Target: a formation energy of -0.71 eV/atom, within 0.09 eV/atom, from a pool of 10 crystals of four elements. Each run covers one candidate, using optB88-vdW in SIESTA 5.4.2. Below, each candidate is listed with its mean nearest-neighbour distance from earlier calculations.

```
candidate   structure  mean nearest-neighbour distance (Å)
Ti2AgSbO6          R3                                1.997
AlGaInSb3        P3m1                                2.741
Ta2CuAgS6        Cmmm                                2.468
Ti2I2BrCl3         Pm                                2.533
Zn2CdHgS4        P3m1                                2.440
Zr3HfAlN3       P-6m2                                2.360
Sn2SbAsTe5       P3m1                                3.103
Pb2SbAsTe5       P3m1                                3.132
Ge2SbAsTe5       P3m1                                3.007
ZrNbGe2O6        Pmm2                                2.023
```

Guiding the search is a trend seen earlier in crystals of four elements, whose members with a larger mean nearest-neighbour distance mostly show a higher formation energy.

1. For AlGaInSb3, the first candidate, the result is -0.15 eV/atom.
2. Above target, so we choose a smaller mean nearest-neighbour distance. Ta2CuAgS6 (2.468 Å) gives -0.70 eV/atom.

That matches the target of -0.71 eV/atom, and the search among crystals stops here.